### Which of the crystals of space group R-3m comes closest to the wanted density

We want to find, among 12 crystals of space group R-3m, one whose density is 8.7 g/cm³ to within 0.3 g/cm³. Each candidate is calculated in turn with PBEsol in GPAW 26.7.0. We already have the mean atomic mass for all candidates, and it is listed here.

```
candidate,mean atomic mass (u)
MgPt,110
ZnSnTe2,110
Mg3ZnGe2O8,29
ZnPd,86
CsKH2,44
NaSbN2,43
MgGeN2,31
KNa4AgSb2,60
ZnCu,64
CuRhO2,50
BaMgC2O6,28
Rh4AsP,86
```

Earlier results for crystals of space group R-3m show that those with a higher mean atomic mass mostly have a higher density, and this guides which candidate to try next.

The search begins with MgPt, at 11.5 g/cm³. The target lies below this value. The next crystal should have a lower mean atomic mass, and Rh4AsP, at 86 u, is chosen. Its result is 9.8 g/cm³. A straight line through the last two results puts the target at a mean atomic mass of about 70 u. Of the remaining candidates, ZnCu comes nearest with 64 u, and it gives 8.6 g/cm³. That matches the target of 8.7 g/cm³ closely enough, and this crystal is the one the search was after.